The workflow calculates the ionisation energy of 10 films that contain lithium, one at a time. It stops when a result lies within 0.1 eV of 4.5 eV. The calculations use PBEsol in SIESTA 5.4.2. The calculations start from structures that had already been relaxed with PBE. Earlier calculations give the band gap for every candidate. They are listed below.

```
candidate         crystal structure    film  band gap (eV)
LiAgF2(100)                  Pmn2_1   6.3 Å           1.77
Li2TaNbO6(11-20)                R-3   7.8 Å           2.59
LiBC(11-20)                P6_3/mmc   8.2 Å           1.16
Li2ZrO3(010)                   C2/c  13.6 Å           2.79
Rb2LiFeF6(11-20)              P-3m1  12.1 Å           0.93
Li2CO3(001)                    C2/c  11.5 Å           5.04
KLi2PS4(100)                  I-42m   9.8 Å           2.56
LiP5(100)                    Pna2_1   5.3 Å           0.64
Li3AgBrCl3(100)                I4mm  10.3 Å           2.79
LiTaO3(0001)                    R-3   4.8 Å           4.38
```

The choice of candidates is guided by earlier results for films that contain lithium. In these, the ionisation energy is mostly higher when the band gap is larger.

Li2TaNbO6(11-20) is calculated first. It gives 6.8 eV. The result lies above the target. The search moves to a smaller band gap. The next candidate is LiP5(100), with 0.64 eV. It yields 4.4 eV. The target of 4.5 eV is met by this crystal. The search stops after two runs.